### Search among crystals that contain cadmium for a specified transverse speed of sound

We sought, among 12 crystals that contain cadmium, a crystal with a transverse speed of sound of 2.464 km/s, within 0.080 km/s. The transverse speed of sound was calculated for one candidate at a time with SevenNet-0 in SevenNet 0.13.0. The candidates and their known mean atomic mass are as follows.

```
candidate     structure  mean atomic mass (u)
MgZn2CdS4          P3m1                  49.5
Al4CdCuO8         F-43m                  29.4
ZnCd3Te4          P-43m                 114.1
Mg4Cd3O7           Imm2                  39.0
Mg3CdO4            P2/m                  31.2
MgCd4O5              Cm                  55.4
CdSi2PbO7            C2                  44.3
MgZn3Cd2O6         P31m                  45.1
MgZnCd3Te5          R3m                 106.5
MgZnCd2Se4          R3m                  78.8
MgIn2Cd2SiO8         Cm                  45.3
Be3CdTe2S2         Cmm2                  57.3
```

Among crystals that contain cadmium, a higher mean atomic mass has in earlier results mostly gone with a lower transverse speed of sound. The selection of candidates was guided accordingly.

The first calculation, for MgZnCd3Te5, yields a transverse speed of sound of 1.474 km/s. The value lies below the target. The next candidate, MgZnCd2Se4, has a lower mean atomic mass of 78.8 u and yields 1.867 km/s. From the last two results, a linear estimate gives a mean atomic mass of approximately 36.7 u. Among the candidates not yet calculated, Mg4Cd3O7 (39.0 u) is nearest, and its value is 2.691 km/s. The last two results, connected by a straight line, point to a mean atomic mass of around 50.0 u. Of those remaining, MgZn2CdS4 lies nearest at 49.5 u and yields 2.466 km/s. This is the crystal sought, identified after four runs.